Screening crystals of four elements for a prescribed effective hole mass

The aim is to find, among 13 crystals of four elements, a crystal whose effective hole mass equals 1.26 mₑ to within 0.05 mₑ. Candidates are evaluated successively by PBEsol+D3 calculations with SIESTA. Previously calculated values of the band gap are available for all candidates and are reported in the table that follows.

| candidate | structure | band gap (eV) |
|---|---|---|
| AlGa4As4P | Cm | 1.081 |
| Zn2HgTe2Se | I-4m2 | 0.369 |
| Al2Ga3InN6 | P31m | 2.178 |
| Ca6Si2SO | C2/m | 0.547 |
| Mg2HgTe2Se | I-4m2 | 0.996 |
| Zn3CdSe2S2 | Cmm2 | 1.464 |
| Cd5TeSe2S2 | I-4m2 | 0.636 |
| Si4GeSnN8 | Pm | 2.682 |
| MgCdGe2P4 | I-4 | 1.389 |
| Cs3KNa4Se4 | P-43m | 1.598 |
| ZnCd4HgTe6 | Pm | 0.605 |
| AlGaAg2O4 | P-6m2 | 0.977 |
| Mg3Cd4Te6Se | Cm | 1.428 |

Among crystals of four elements, previous calculations indicate that a larger band gap generally accompanies a larger effective hole mass, and the selection is made accordingly.

1. For the first candidate, Mg3Cd4Te6Se, the calculation yields 0.30 mₑ.
2. The result being too low, the search proceeds to Si4GeSnN8, whose band gap of 2.682 eV is larger. It returns 1.28 mₑ.

This crystal is therefore the one sought, and the search ends after two runs.